The question addressed here is which pressure brings the lattice parameter a of ScZn2Se3F (P-6m2) to 3.742 Å, to within 0.004 Å, and it is answered by a series of r2SCAN calculations with VASP 6.6.1. Only the settings 0, 2, 4 and 8 GPa are admissible in the runs, which means that the search proceeds over these values alone.

At 8 GPa, the starting point of the search, the result is 3.681 Å. As the current result is too low and pressure usually shortens the lattice parameters, the search continues on the side this indicates, with 2 GPa. That run gives 3.742 Å. The target of 3.742 Å is thus met within the tolerance, which concludes the search.